**Screening crystals that contain oxygen for a given band gap**

This section searches 14 crystals that contain oxygen for a crystal with a band gap of 3.32 eV, allowing a deviation of 0.20 eV. Calculations with PBEsol in CP2K are carried out for one candidate after another. Structural relaxation was done separately, with LDA, before the properties were calculated. The table lists each candidate together with its mean atomic mass, which is already known.

```
candidate	mean atomic mass (u)
InCuO (Cmme)	64.8
BaVZnO4 (I4mm)	45.4
Sr2ZnMoO6 (Fm-3m)	43.3
BaSrZnMoO6 (F-43m)	48.2
MgScGaO4 (R3m)	29.0
ZrNbGe2O6 (P4/mmm)	42.5
Sc2AlGaO6 (P-6m2)	28.3
BaCaTi2O6 (Fm-3m)	36.9
Cu2SeO (P3m1)	55.5
AlInO3 (C2/m)	38.0
BaMgVO4 (I4mm)	39.5
InGaZnO4 (R3m)	44.8
ZrO2 (Pca2_1)	41.1
SiGeO4 (P2_1)	27.5
```

For crystals that contain oxygen, earlier results show a general trend: where the mean atomic mass is higher, the band gap is mostly smaller. This trend guides the choice.

Starting with BaCaTi2O6, the search obtains a band gap of 1.86 eV.

Since the result is below the target, a crystal with a lower mean atomic mass is chosen next. This is Sc2AlGaO6, whose mean atomic mass is 28.3 u, and its result is 3.30 eV.

This crystal meets the target of 3.32 eV within the tolerance, and the search ends after two runs.